From a pool of 11 films that contain zinc, one candidate at a time is calculated with HSE06 in VASP, with the goal of finding an ionisation energy of 4.52 eV to within 0.10 eV. Prior to these calculations, all structures were relaxed using PBE. Earlier calculations provide the band gap for every candidate, as summarised in the following table.

\begin{tabular}{lrrr}
\hline
candidate & crystal structure & film & band gap (eV) \\
\hline
Zn3Te2S(100) & I-4m2 & 4.2 Å & 2.8 \\
ZnWO4(001) & P2/c & 7.5 Å & 4.2 \\
ZnCdO2(11-20) & R3m & 6.9 Å & 2.2 \\
ZnGeP2(110) & I-42d & 3.9 Å & 2.0 \\
Li2Zn2AsP(11-20) & R3m & 8.3 Å & 1.9 \\
ZnAlInS4(11-20) & R3m & 7.9 Å & 2.5 \\
ZnTe(110) & zinc blende & 4.4 Å & 3.2 \\
CdZnS2(10-10) & P6\_3mc & 10.4 Å & 2.2 \\
ZnCdHgSe3(11-20) & P3m1 & 6.4 Å & 2.1 \\
ZnO(11-20) & wurtzite & 9.9 Å & 2.8 \\
Ca2Zn3SnSb4(10-11) & – & 14 Å, Sn at the surface & 0.9 \\
\hline
\end{tabular}

Among films that contain zinc, previous calculations show that a larger band gap generally accompanies a higher ionisation energy. The selection is informed by this correlation.

The initial calculation, for ZnO(11-20), returns an ionisation energy of 7.24 eV.

The result is above the target, so Ca2Zn3SnSb4(10-11), with a smaller band gap of 0.9 eV, is calculated next and gives 3.98 eV.

Since the result lies below the target, the next candidate should have a larger band gap. The choice is Li2Zn2AsP(11-20) (1.9 eV), giving 4.50 eV.

The result agrees with 4.52 eV within the tolerance, so this crystal is the one sought.